Which biaxial strain in the (10-10) plane gives HfSiGe4N8 (R3m) a band gap of 1.771 eV, within 0.020 eV? Runs with PBEsol in Quantum ESPRESSO settle it. Runs are possible only at the following settings: -1.6, -0.8, 0, +0.8 and +1.6 %.

The search starts at -1.6 %, with a result of 1.997 eV. Starting at the extreme setting left a value that is too high. Every remaining setting lies on one side. The next run uses -0.8 % and gives 1.984 eV. The step helped but not enough. Going further, to 0 %, gives 1.908 eV.

A linear estimate from the last two runs puts the target near +1.44 %. The closest setting, +1.6 %, gives 1.635 eV. The last two results, joined by a straight line, hit the target at about +0.80 %. A run at +0.8 %, the nearest setting, gives 1.782 eV. Close enough to the target. Search finished after five runs.